We search 8 crystals of space group P4/mmm that contain sulfur for one whose transverse speed of sound equals 2.0 km/s within 0.1 km/s. Each candidate in turn gets a calculation with LDA in VASP. The following table collects the volume per atom of the candidates, as earlier calculations give it.

<table>
<tr><th>candidate</th><th>volume per atom (Å³)</th></tr>
<tr><td>Ba2SeS</td><td>32.556</td></tr>
<tr><td>Ge2SeS</td><td>19.897</td></tr>
<tr><td>K2TaNbS6</td><td>21.782</td></tr>
<tr><td>NaTaSO2</td><td>14.929</td></tr>
<tr><td>K4SeS</td><td>32.860</td></tr>
<tr><td>BaNbSO2</td><td>16.318</td></tr>
<tr><td>PbSnS2</td><td>24.088</td></tr>
<tr><td>SrNbSO2</td><td>15.616</td></tr>
</table>

Earlier results for crystals of space group P4/mmm that contain sulfur guide the search. In these crystals, the transverse speed of sound is mostly lower when the volume per atom is larger.

1. Starting with SrNbSO2, we find a transverse speed of sound of 3.6 km/s.
2. A larger volume per atom should bring the value down, so we try Ba2SeS (32.556 Å³) and find 2.3 km/s.
3. Since the value is too high, we choose K4SeS, with a larger volume per atom of 32.860 Å³. The calculation gives 2.1 km/s.

With this result, the search has found the crystal it needs.